Among 10 crystals of space group I-42m that contain tellurium, I look for one with a band gap of 0.9 eV, allowing 0.1 eV either way. Each candidate is calculated separately with PBE in GPAW 26.7.0. For each candidate, the volume per atom is known from earlier calculations and is given here.

```
candidate,volume per atom (Å³)
NaMn2InTe4,34.4
Li3PTe4,30.1
Cu2HgSiTe4,28.8
Ag2HgSiTe4,32.3
MnAl2Te4,32.0
Mn2InAgTe4,32.4
Au2HgSiTe4,31.9
Rb3NbTe4,57.3
ZnGa2Te4,31.3
Li3AsTe4,31.1
```

Earlier results for crystals of space group I-42m that contain tellurium show that those with a larger volume per atom mostly have a larger band gap. I use this to guide my choice.

1. The first candidate is NaMn2InTe4. Its band gap comes out as 1.1 eV.
2. That is too high, so I turn to a crystal with a smaller volume per atom: ZnGa2Te4, whose volume per atom is 31.3 Å³. It gives 0.5 eV.
3. A linear estimate based on the last two results points to a volume per atom of about 33.4 Å³. With 32.4 Å³, Mn2InAgTe4 is the closest candidate left. It gives 0.9 eV.

So this is the crystal the search was after, and I stop here.